Finding the strain along [001] under uniaxial stress at which BiClO (P4/nmm) reaches a given volume per atom

In this example, the strain along [001] under uniaxial stress is sought at which the volume per atom of BiClO (P4/nmm) reaches 17.579 Å³, within 0.020 Å³. The question is answered by calculations with LDA in SIESTA. Runs are restricted to a fixed set of settings, namely -2, -1, 0, +1 and +2 %.

At 0 %, the first run gives 17.680 Å³. So far the result is too high. It is known that stretching a crystal usually gives it more volume. Accordingly, −1 % is tried next, and 17.593 Å³ is obtained. The result is close enough to the target, 17.579 Å³, and no further runs are needed. In total, two runs were made.